Target: a mean nearest-neighbour distance of 2.6635 Å for NaLiS (half-Heusler), within 0.0040 Å. Variable: share of Na replaced by Ag. Method: SevenNet-0 in SevenNet 0.13.0. Only the following settings are available: 0, 25, 50, 75 and 100 %.

Start at 100 %. Result: 2.6204 Å. The first run used a setting at one end of the range. Its result was too low. Only settings on one side remain. The next run uses 75 % and gives 2.6250 Å. Go further in the same direction. At 50 %, the result is 2.6458 Å. From the last two runs, a straight line puts the target at about 29 %. At 25 % the value is 2.6650 Å. The tolerance is met. The search stops here.